**The longitudinal speed of sound of crystals of the ReO3 type: a targeted search**

Among 9 crystals of the ReO3 type, we seek one whose longitudinal speed of sound equals 6.0 km/s within 0.1 km/s. The longitudinal speed of sound is computed with PET-MAD-S 1.6 in UPET 0.3.1, for a single candidate per run.

Earlier calculations already give the mean nearest-neighbour distance for every candidate. These values are collected in the following table.

| candidate | mean nearest-neighbour distance (Å) |
|---|---|
| OsO3 | 1.87 |
| InF3 | 2.07 |
| WS3 | 2.33 |
| ReO3 | 1.87 |
| WO3 | 1.90 |
| TcO3 | 1.87 |
| ScF3 | 2.02 |
| WSe3 | 2.44 |
| MoO3 | 1.90 |

Previous results for crystals of the ReO3 type suggest a rule we can use here: a larger mean nearest-neighbour distance mostly comes with a lower longitudinal speed of sound. We pick candidates accordingly.

For TcO3, the first candidate, the longitudinal speed of sound is 9.2 km/s.

That is too high, so a crystal with a larger mean nearest-neighbour distance is next: WS3, with a mean nearest-neighbour distance of 2.33 Å. It gives 6.0 km/s.

That meets the target of 6.0 km/s, so the search stops with this crystal.